### Search of crystals that contain nitrogen for a crystal of given maximum zone-centre phonon frequency without LO shift

The aim is to find, among 13 crystals that contain nitrogen, a crystal with a maximum zone-centre phonon frequency without LO shift of 1097.61 cm⁻¹, to within 20.00 cm⁻¹. Each candidate is calculated in turn with SevenNet-l3i5+D3(BJ) in SevenNet 0.13.0. Earlier calculations give the mean nearest-neighbour distance of each candidate:

```
candidate    structure  mean nearest-neighbour distance (Å)
YInN2             C2/m                                2.314
ScBe2N2Cl        P-6m2                                1.913
YSc5N6            P2/m                                2.241
YGaN2             C2/m                                2.077
AlNO4           P3_221                                1.444
HfSi2PbN4O2         P1                                1.783
Sc5Al3N8          R-3m                                2.131
Sc4AlN5         I4/mmm                                2.123
ScAl2InN4         P4mm                                2.005
Sc3AlIn2N6          Cm                                2.168
HfGe5N8            I-4                                1.861
ScAl3N4           P3m1                                1.912
RbGaH8N4          P4/n                                1.224
```

Earlier results for crystals that contain nitrogen show that those with a larger mean nearest-neighbour distance mostly have a lower maximum zone-centre phonon frequency without LO shift. I use this to guide the choice.

My first run is for ScAl3N4. The maximum zone-centre phonon frequency without LO shift is 821.28 cm⁻¹.

The result is below the target. Next is HfGe5N8, whose mean nearest-neighbour distance is smaller at 1.861 Å. It gives 856.18 cm⁻¹.

Below the target, so the next candidate should have a smaller mean nearest-neighbour distance. HfSi2PbN4O2, at 1.783 Å, gives 955.99 cm⁻¹.

Since the value falls short, I move to a smaller mean nearest-neighbour distance and choose AlNO4 (1.444 Å). The result is 1092.15 cm⁻¹.

The result is close enough to 1097.61 cm⁻¹. I take this crystal as the answer.